### The biaxial strain in the (11-20) plane that gives GaAlP2 (R3m) a chosen minimum direct gap

At which biaxial strain in the (11-20) plane does GaAlP2 (R3m) have a minimum direct gap of 1.81 eV, to within 0.01 eV? We address this with LDA calculations in SIESTA. Calculations could be carried out at -2.25, -1.5, -0.75 and 0 % and at no other settings.

A first calculation at -2.25 % returns 1.69 eV.

Since the first setting lies at one end of the range, a result that is too low leaves only one side open. The search moves to -0.75 %. This run gives 1.81 eV.

The tolerance is met, and the search stops after two runs.